**Searching single layers for a target minimum direct gap**

Calculations with rev-vdW-DF2 in VASP, performed for one candidate at a time, were used to find which of 9 single layers has a minimum direct gap of 0.89 eV, within 0.03 eV. Below, the candidates are listed together with their mean nearest-neighbour distance, taken from earlier calculations.

```
candidate     mean nearest-neighbour distance (Å)
Ga3In3Se4S2                                  2.50
ScGe2SbS5                                    2.64
YBrO                                         2.54
Bi3SbTeSe3S2                                 2.84
W2MoSe2S4                                    2.44
GeAs                                         2.47
In2SeS                                       2.58
ZnSnS2                                       2.44
PtSn2Se5S                                    2.58
```

Among single layers, a larger mean nearest-neighbour distance has mostly gone with a smaller minimum direct gap in earlier results. The search was guided by this relation.

We began with In2SeS, whose minimum direct gap comes out as 1.71 eV.

With the value above the target, we turned to ScGe2SbS5, whose mean nearest-neighbour distance is larger at 2.64 Å, giving 0.89 eV.

Accordingly, this is the crystal being sought, found after two runs.